**Adjusting biaxial strain in the (11-20) plane to reach a target volume per atom in ScAlN2 (R-3m)**

At which biaxial strain in the (11-20) plane does the volume per atom of ScAlN2 (R-3m) reach 9.83 Å³, within 0.02 Å³? We answer this with calculations using PET-OMat-S in UPET 0.3.1. Runs can be done at -1, 0, +1 and +2 %, and at no other setting.

Run 1 is at 0 % and gives 9.99 Å³.

At this point the result is too high. It is known that stretching a crystal usually gives it more volume. Applying this, the next setting is −1 %, and the run gives 9.84 Å³.

This is within the tolerance, so the search ends.